At which biaxial strain in the (100) plane does the in-plane stress of CaCl2 (Pnnm) reach −0.4 GPa, within 0.1 GPa? This is determined here through PBEsol calculations in Quantum ESPRESSO. The admissible settings are limited to -2, -1, +1 and +2 %.

The first run, at +1 %, gives 0.4 GPa. At this stage the result is too high. It is known that more stretching needs more tensile stress. The search therefore moves to −1 %, where the value is −0.4 GPa. This meets the target within the tolerance. The search concludes after two runs.